Calculations with SG4 in VASP were made, one candidate at a time, to find which of 9 crystals that contain aluminium had an elastic constant C11 of 167 GPa within 6 GPa.

The candidates, with their volume per atom from earlier calculations, were as follows.

| candidate | structure | volume per atom (Å³) |
|---|---|---|
| Sc2AlGa | P4/mmm | 18.55 |
| AlO | I4/mmm | 12.80 |
| Al4GaAs3P2 | I-4m2 | 21.70 |
| Al4GaSb2As3 | I-4m2 | 25.02 |
| Al4GaAs3N2 | I-4m2 | 17.03 |
| MgAl2O4 | spinel | 9.47 |
| Al2CoRu | P4/mmm | 12.30 |
| AlTlAsP | R3m | 24.70 |
| AlAgTe2 | P-4m2 | 29.79 |

The candidates were ordered using earlier results for crystals that contain aluminium: in those, a larger volume per atom mostly meant a lower elastic constant C11.

AlAgTe2 came first and gave an elastic constant C11 of 76 GPa. Too low, so the search moved to a smaller volume per atom, choosing Al4GaAs3P2 at 21.70 Å³. It gave 143 GPa. From the last two results, a linear estimate placed the target near a volume per atom of 18.80 Å³. The candidate closest to this, Sc2AlGa with 18.55 Å³, gave 170 GPa. That result was within the tolerance, and the search among the crystals ended with this one.